Our target is a band gap of 2.9 eV, with a tolerance of 0.1 eV. The candidates are 11 crystals of three elements. We compute their band gaps one by one with PBE0@PBE in GPAW. The crystal structures were relaxed beforehand with PBE.

The table below gives the known mean atomic mass of every candidate.

```
candidate         mean atomic mass (u)
Na4TeO5 (P-1)                     30.0
YGaO3 (P6_3/mmc)                  41.3
Nb2Pd3S8 (Pbam)                   58.6
GeSnO4 (I4_1/a)                   42.6
LiBiO3 (C2/c)                     52.8
LaHO (P4/nmm)                     52.0
Cd3Te2Se (P3m1)                  111.9
ZnSiN2 (R3m)                      30.4
NaInF4 (R-3m)                     35.6
KTaS3 (R3c)                       63.2
TaHO3 (R-3)                       46.0
```

For crystals of three elements, earlier results link the mean atomic mass to the band gap. A higher mean atomic mass mostly comes with a smaller band gap. The search follows this trend.

The search begins with LaHO, which gives 4.2 eV.

This is too high. So we choose a crystal with a higher mean atomic mass: Nb2Pd3S8, with 58.6 u. It gives 2.0 eV.

From the last two points, a straight line predicts a mean atomic mass of roughly 55.9 u. The nearest remaining crystal is LiBiO3, with 52.8 u. It yields 2.8 eV.

This lies within the tolerance. The search therefore stops at this crystal.